Which of 11 crystals of space group P-31m that contain oxygen has a Debye temperature of 485.0 K, within 6.0 K? The Debye temperature is calculated with MACE-MPA-0 in MACE, one candidate at a time. The table below lists the mean nearest-neighbour distance of every candidate, taken from earlier calculations.

```
candidate    mean nearest-neighbour distance (Å)
BaNb2O6                                    2.102
LiAlPb2O6                                  2.044
SnSb2O6                                    2.084
LiGaPb2O6                                  2.087
LiInPb2O6                                  2.144
LiScPb2O6                                  2.104
SrAs2O6                                    1.944
AlIn5Ag6O12                                2.100
Al5InAg6O12                                2.008
MnP2O6                                     1.783
ScGaCu2O4                                  1.913
```

For crystals of space group P-31m that contain oxygen, earlier results show that mean nearest-neighbour distance and Debye temperature mostly move in opposite directions: a larger mean nearest-neighbour distance usually means a lower Debye temperature. The choice follows from this.

For the first candidate, BaNb2O6, the calculation gives 355.8 K. Too low. A smaller mean nearest-neighbour distance should help, so the next candidate is Al5InAg6O12, with a mean nearest-neighbour distance of 2.008 Å. It gives 467.9 K. This is too low, so the next candidate should have a smaller mean nearest-neighbour distance: SrAs2O6, with 1.944 Å. It gives 486.1 K. Its value matches the target of 485.0 K within the tolerance, and the search stops after three runs.